Using MACE-MPA-0 in MACE 0.3.16, we will search for the strain along [001] under uniaxial stress at which the uniaxial stress of SiO2 (rutile) comes to 7.5 GPa, allowing a deviation of 2.0 GPa. Keep in mind that runs can only be done at the following settings: -3, -1.5, +1.5 and +3 %.

To begin, a run at +3 % yields 15.6 GPa.

So far the value is too high. Since more stretching needs more tensile stress, the next setting should lie on the side this points to, so we try -1.5 %. It gives -8.6 GPa.

Using a straight line through the two latest results, the estimate is about +1.5 %. The closest setting we can use is +1.5 %, and it yields 8.0 GPa.

Since this lies within the tolerance, no further runs are needed.